### Maximum zone-centre phonon frequency without LO shift of crystals that contain niobium and selection of a candidate

Among 16 crystals that contain niobium, a crystal with a maximum zone-centre phonon frequency without LO shift of 555.19 cm⁻¹ ± 20.00 cm⁻¹ is sought. Candidates are calculated one after another using MACE 0.3.16 at the MACE-MPA-0 level. The following values of volume per atom were taken from earlier calculations on the candidates.

\begin{tabular}{lr}
\hline
candidate & volume per atom (Å³) \\
\hline
NbAlNiRu (P4mm) & 14.293 \\
TiTaNb2C3 (R3m) & 12.341 \\
NbNi3 (P6\_3/mmc) & 12.440 \\
NbAl2Co (I-4m2) & 14.730 \\
ZrNb2CrN4 (Cm) & 10.905 \\
NaNbSe2 (P6\_3/mmc) & 20.842 \\
Ti2NbN3 (P-3m1) & 9.964 \\
Nb2AlCo (F-43m) & 15.408 \\
Sr2NbSnO6 (P4/mmm) & 13.848 \\
Zr3Nb2Cr3N8 (Pm) & 10.534 \\
Nb2Mo3 (C2/m) & 16.581 \\
NbW (Cmmm) & 17.007 \\
TaNb3Sb4 (Pmm2) & 21.518 \\
NbPdSi (P-62m) & 14.997 \\
TiNbAlO6 (P4\_2nm) & 10.659 \\
Na2NbCuO4 (P-6m2) & 13.767 \\
\hline
\end{tabular}

In earlier results for crystals that contain niobium, the volume per atom and the maximum zone-centre phonon frequency without LO shift mostly move in opposite directions: a larger volume per atom goes with a lower maximum zone-centre phonon frequency without LO shift. This trend is used in selecting the next candidate. A first calculation for NbAl2Co gave a maximum zone-centre phonon frequency without LO shift of 353.70 cm⁻¹. Being below the target, the result points to a smaller volume per atom. For ZrNb2CrN4 (volume per atom 10.905 Å³), the calculation gave 494.83 cm⁻¹. As the last result is too low, Ti2NbN3, with a smaller volume per atom (9.964 Å³), was calculated next and gave 551.25 cm⁻¹. This is within the tolerance of the target, so this crystal is the one sought, and the search was ended after three runs.